The effective electron mass of crystals of space group R3m that contain nitrogen: locating a target value

Among 9 crystals of space group R3m that contain nitrogen, one is to be found whose effective electron mass equals 0.277 mₑ within a tolerance of 0.006 mₑ. The candidates are calculated one after another, with r2SCAN+rVV10 in VASP 6.6.1. Prior to these calculations, each crystal structure was relaxed with PBEsol. For each candidate, the band gap has been calculated previously. These values are collected in the table.

```
candidate   band gap (eV)
Y2Sc2AlN5           0.487
Y2ScAlN4            0.605
Sc2AlIn2N5          1.418
HfSi2N4             2.750
Y2ScInN4            1.221
MgGeN2              0.595
ZrSi2N4             2.585
Sc2AlGa2N5          1.142
Y2ScGaN4            0.947
```

For crystals of space group R3m that contain nitrogen, earlier results indicate that the effective electron mass is mostly larger where the band gap is larger. This trend is used in choosing the next candidate.

The search is begun with Y2ScGaN4, for which 0.326 mₑ is obtained. This is too high, so a crystal with a smaller band gap is taken next: Y2Sc2AlN5, whose band gap is 0.487 eV. It gives 0.264 mₑ. A straight-line estimate gives a band gap of approximately 0.583 eV for the target. Of the candidates left, MgGeN2 lies nearest, at 0.595 eV, and a value of 0.154 mₑ is found. The outcome for MgGeN2 moves away from the target, so the band gap is seen to be an imperfect guide. The search is continued with the remaining candidates. A value below the target calls for a crystal with a larger band gap. The choice falls on Y2ScAlN4 (0.605 eV), which yields 0.273 mₑ. This result is within the tolerance of the target, so the search among the crystals is complete.